Our task is to find the share of Zn replaced by Be that brings the volume per atom of ZnTe (zinc blende) to 26.4 Å³, within 0.3 Å³. Each trial is a calculation with SevenNet-0+D3(BJ), run in SevenNet. The available settings are limited to 0, 25, 50, 75 and 100 %. Other settings cannot be computed.

Our first run is at 75 %. It yields 23.2 Å³. This falls short of the target. A single run cannot tell us which way to move, so we add a run at 100 %. It gives 21.8 Å³. Following the straight line through the last two runs leads to about 18 %. So the next run is at 25 %, which yields 26.5 Å³. The result lies within the tolerance, so no further runs are needed.